The workflow calculates the density of 17 crystals that contain copper, one at a time. It stops when a result lies within 0.400 g/cm³ of 9.493 g/cm³. The calculations use PBEsol in the unnamed plane-wave code.

The search uses the known mean atomic mass of each candidate, given below.

```
candidate              mean atomic mass (u)
Cu3Si2GeP6 (C2)                          42
TlCu2Te2 (I4/mmm)                       117
AlCuRu (I4mm)                            64
CuW (P4/mmm)                            124
Ni3Cu3Sn2 (Pm)                           76
Ni3Cu3Se5S (P3m1)                        66
AlCu2 (I4/mmm)                           51
Cu2Ru (I4/mmm)                           76
NiCuRu (P3m1)                            74
TiCoCu (Imma)                            57
CuAuPd2 (P3m1)                          118
Sr2NiCuP2 (P-6m2)                        60
NiCu2Pt (F-43m)                          95
CuAgSn (half-Heusler)                    97
CuAg3 (I4/mmm)                           97
Al5Cu (P2/m)                             33
Al3Cu4 (R-3m)                            48
```

Among crystals that contain copper, a higher mean atomic mass mostly goes with a higher density. The search uses this to choose the next candidate. Candidate one is CuAuPd2. It yields 13.543 g/cm³. This result is too high. The next candidate therefore has a lower mean atomic mass. It is Ni3Cu3Sn2, with a mean atomic mass of 76 u. Its result is 9.637 g/cm³. The target of 9.493 g/cm³ is met by this crystal. The search stops after two runs.